The aim is the biaxial strain in the (001) plane at which ZrHfCo4Si4 (Cmmm) has a volume per atom of 13.468 Å³, within 0.040 Å³. Runs with PET-OMat-S in UPET 0.3.1 are used to find it. The available settings are limited to -1.5, 0, +1.5 and +3 %.

The search starts at +3 %, which gives 14.033 Å³. It is known that stretching a crystal usually gives it more volume. The value so far being too high, +1.5 % was chosen next and gave 13.740 Å³.

A linear estimate from the last two results puts the target near +0.1 %. The closest setting is 0 %, which gives 13.457 Å³. This lies within the tolerance of the target, so the search ends.